Which of 16 crystals of three elements has a mean nearest-neighbour distance of 2.2405 Å, within 0.0300 Å? Candidates are calculated one after another with PBE+D3(BJ), run in the unnamed code. Each candidate's mean atomic mass is known from the start. The values are as follows.

| candidate | mean atomic mass (u) |
|---|---|
| BiSbTe3 (P2_1/m) | 142.7 |
| ZrVS4 (P-3m1) | 45.1 |
| ReMoSe4 (Cm) | 99.7 |
| AlPd5I2 (I4/mmm) | 101.6 |
| AlCuS2 (R-3m) | 38.7 |
| WSeS (Cm) | 98.3 |
| Zr2SeS3 (P3m1) | 59.6 |
| V2TeS3 (P3m1) | 54.3 |
| BiAsS2 (P3m1) | 87.0 |
| HfMoS4 (P-6m2) | 67.1 |
| Ti2CS2 (I4/mmm) | 34.4 |
| SrIF (P4/nmm) | 77.8 |
| WMoS4 (C2/m) | 68.0 |
| AgBiO2 (P4mm) | 87.2 |
| ScInTe3 (Cm) | 108.5 |
| ScGaTe3 (P3m1) | 99.5 |

The choice was guided by earlier results for crystals of three elements: where the mean atomic mass is higher, the mean nearest-neighbour distance is mostly larger as well.

WSeS is calculated first. Its mean nearest-neighbour distance comes out as 2.4471 Å. The value lies above the target. A lower mean atomic mass is therefore sought, and SrIF, at 77.8 u, gives 2.8107 Å. For SrIF, the result went the wrong way, contrary to expectation from the mean atomic mass. Other factors evidently play a part. The search is continued. Since the last value exceeds the target, a candidate with a lower mean atomic mass is chosen. Ti2CS2 (34.4 u) gives 2.2268 Å. This crystal matches the target, so the search is stopped. Total: three runs.